For Zr2HfGeO8 (I-4), the mean nearest-neighbour distance depends on the biaxial strain in the (001) plane. Runs with PBEsol in Quantum ESPRESSO are used to find where it equals 1.947 Å, within 0.001 Å. Runs are possible at -1, -0.5, 0, +0.5 and +1 % and at no other setting.

At 0 %, the calculation yields 1.943 Å.

At this stage the value is too low. Because stretching a crystal usually moves its atoms apart, the search moves to +1 %. The result is 1.952 Å.

By a linear estimate, the target lies at about +0.44 %. The closest setting we can use is +0.5 %, which gives 1.947 Å.

This lies within the tolerance. The search ends here.